## Which of the crystals that contain aluminium has the wanted minimum direct gap

The target is a minimum direct gap of 1.27 eV, within 0.20 eV. There are 10 crystals that contain aluminium to choose from. Candidates are calculated one by one, using PBE+D3 in SIESTA.

Each candidate's mean nearest-neighbour distance comes from an earlier calculation. The table gathers these values.

```
candidate	mean nearest-neighbour distance (Å)
AlCl3 (C2/m)	2.35
AlHO2 (Pmn2_1)	1.36
AlGa3P4 (P3m1)	2.38
AlN (wurtzite)	1.90
AlInAs2 (P-4m2)	2.54
Al2BAsP2 (I-4m2)	2.25
AlIn2P3 (P3m1)	2.47
Al2GaInP4 (R3m)	2.40
Al3As2P (Imm2)	2.41
Al7InP8 (R3m)	2.39
```

Earlier results cover crystals that contain aluminium. In them, the minimum direct gap is mostly smaller where the mean nearest-neighbour distance is larger. This helps decide which candidate to try.

Start with AlN. The calculation gives 4.25 eV.

The result is above the target. A crystal with a larger mean nearest-neighbour distance is needed. AlIn2P3 has a mean nearest-neighbour distance of 2.47 Å, and it gives 1.18 eV.

This crystal meets the target of 1.27 eV. The search is complete.